Target: a band gap of 1.38 eV, within 0.07 eV. Candidates: 10 crystals that contain germanium. Each is calculated with PBE in VASP, one at a time.

The table below lists the volume per atom of each candidate from earlier calculations.

```
candidate,structure,volume per atom (Å³)
Ni3RuSi3Ge,Pm,13.0
CdGe2SnO7,C2,13.4
TiTaGe2,Pmm2,16.6
Zn2Fe3RuGe2,I4mm,12.8
HfTiGe2O8,C222,12.0
Si5Ge4Sn,R3m,23.1
K2Ge2SbP,P3m1,29.5
La3Ge2N3O4,I-4m2,13.0
ZrTiGe2O8,Immm,10.9
SiGe3Sn2N8,C2/m,11.2
```

Earlier results for crystals that contain germanium show that those with a larger volume per atom mostly have a smaller band gap. This guides the choice.

TiTaGe2 is calculated first. The band gap is 0.00 eV.

To bring the value up, a crystal with a smaller volume per atom is chosen. This is ZrTiGe2O8 (10.9 Å³), which gives 1.34 eV.

That is within the tolerance, so this crystal is the one sought. The search took two runs.